Among 11 crystals of space group R-3m, I look for one whose volume per atom is 13.51 Å³ within 0.90 Å³. Each candidate gets its own r2SCAN calculation in VASP 6.6.1.

The mean atomic mass of all candidates is known beforehand. It is given in the following table.

```json
[
  {"candidate": "ZrTiN2", "mean atomic mass (u)": 41.8},
  {"candidate": "NiPtSi4", "mean atomic mass (u)": 61.0},
  {"candidate": "HgPbTe2", "mean atomic mass (u)": 165.7},
  {"candidate": "CoNi3", "mean atomic mass (u)": 58.8},
  {"candidate": "Ba2TeS", "mean atomic mass (u)": 108.6},
  {"candidate": "RhRu", "mean atomic mass (u)": 102.0},
  {"candidate": "VGaO2", "mean atomic mass (u)": 38.2},
  {"candidate": "GaAgTe2", "mean atomic mass (u)": 108.2},
  {"candidate": "Hf3Nb2C5", "mean atomic mass (u)": 78.1},
  {"candidate": "Y2HfB6", "mean atomic mass (u)": 46.8},
  {"candidate": "RbICl2", "mean atomic mass (u)": 70.8}
]
```

I choose the next candidate using a trend seen earlier for crystals of space group R-3m: where the mean atomic mass is higher, the volume per atom is mostly larger as well.

For VGaO2, the first candidate, the volume per atom comes out as 10.98 Å³. That is too low, so I take a crystal with a higher mean atomic mass next: Y2HfB6, whose mean atomic mass is 46.8 u. It gives 11.32 Å³. A linear estimate from the last two results gives a mean atomic mass of roughly 102.2 u. The closest remaining candidate is RhRu (102.0 u), which yields 13.66 Å³. The result lies within the tolerance, so this crystal is the one sought.